Target: density = 7.9 g/cm³ ± 0.1 g/cm³. Candidates: 12 crystals that contain aluminium. Method: PBE in VASP, one candidate per run. The following table gives the known mean atomic mass of all candidates.

| candidate | structure | mean atomic mass (u) |
|---|---|---|
| Al3C | P6_322 | 23.2 |
| Al2H | I4/mcm | 18.3 |
| ScBe4Al2B3 | P-6m2 | 16.7 |
| Al2GaP3 | P3m1 | 36.1 |
| Ta2AlN2 | P-4m2 | 83.4 |
| GaAlAs2 | P1 | 61.6 |
| ZrAl2N3 | P-6m2 | 31.2 |
| Ti4Al | Im-3m | 43.7 |
| AlSi2 | rutile | 27.7 |
| Al5N | F-43m | 24.8 |
| Al3H2 | Pmmm | 16.6 |
| AlAs2 | P6/mmm | 58.9 |

Earlier results for crystals that contain aluminium show that those with a higher mean atomic mass mostly have a higher density. This guides the choice of the next candidate.

Calculation begins with ScBe4Al2B3, which gives 2.2 g/cm³. Since the value lies below the target, Ta2AlN2 is chosen for its higher mean atomic mass of 83.4 u. It yields 8.0 g/cm³. The tolerance is met, and this crystal is the one looked for. The search took two runs.